# Matching a target mean nearest-neighbour distance within a set of crystals that contain bismuth

Among 13 crystals that contain bismuth, we look for a mean nearest-neighbour distance of 2.536 Å, give or take 0.030 Å. The candidates are calculated one after another using LDA in CP2K 2026.2. For every candidate, the mean atomic mass is already known and listed here.

| candidate | structure | mean atomic mass (u) |
|---|---|---|
| Bi2Te2Se | R-3m | 150.43 |
| Mn2BiAs | P-6m2 | 98.44 |
| BiOF | Fddd | 81.33 |
| Bi2TeSe2 | Cm | 140.70 |
| Rb2BiAsO6 | Fm-3m | 55.08 |
| BiSb3Te2Se4 | Cm | 114.53 |
| Bi4Te3S3 | C2/m | 131.49 |
| Bi2SbS3 | P3m1 | 105.98 |
| GaGe2BiTe5 | R3m | 118.00 |
| Y2BiO2 | I4/mmm | 83.76 |
| Bi3Sb | Pm | 187.17 |
| RbBi2 | cubic Laves | 167.81 |
| BiSbTe3 | P2/m | 142.71 |

For crystals that contain bismuth, earlier results suggest a simple guide: a higher mean atomic mass usually comes with a larger mean nearest-neighbour distance. For BiSb3Te2Se4, the first candidate, we obtain 2.899 Å. That is too high, so the next candidate should have a lower mean atomic mass: Y2BiO2, with 83.76 u. It gives 2.447 Å. We need to go up, so we try a higher mean atomic mass: Mn2BiAs at 98.44 u, which gives 2.572 Å. This search ends without a hit. The guiding rule, together with the three runs made, suggests a mean atomic mass somewhere from 83.76 u to 98.44 u, yet every candidate left to try sits outside that range. The nearest value came from Mn2BiAs, at 2.572 Å.